# Searching crystals that contain aluminium for a target minimum direct gap

We search 14 crystals that contain aluminium for a minimum direct gap of 4.80 eV, within 0.20 eV, calculating one candidate at a time with LDA in GPAW. The geometries come from an earlier relaxation with PBEsol. The candidates and their known mean atomic masses are as follows.

| candidate | mean atomic mass (u) |
|---|---|
| AlTlO2 (Fd-3m) | 65.8 |
| Sc3AlN4 (P-6m2) | 27.2 |
| Al5Ga3N8 (Cm) | 28.5 |
| Al2O3 (R-3c) | 20.4 |
| Sc2AlGaSe6 (R3) | 66.0 |
| ScAlO3 (R3c) | 24.0 |
| Sc2AlGaO6 (P-6m2) | 28.3 |
| ScAl2InO6 (P-3m1) | 31.0 |
| AlGaIn2O6 (P-6m2) | 42.2 |
| AlGaIn2N4 (P3m1) | 47.8 |
| AlGa2BP4 (Pm) | 37.6 |
| AlGa2As2P (Imm2) | 57.9 |
| Y2ScAlGaN5 (Cm) | 39.0 |
| AlGa5N6 (P3m1) | 38.3 |

Previous work on crystals that contain aluminium shows that their mean atomic masses and minimum direct gaps mostly move in opposite directions, which guides the selection.

The first candidate is AlGa2As2P, with a minimum direct gap of 1.17 eV. To raise the result, we choose ScAlO3, whose mean atomic mass of 24.0 u is lower. The calculation gives 4.76 eV. With a value this close to the target of 4.80 eV, this crystal is the answer, found after two runs.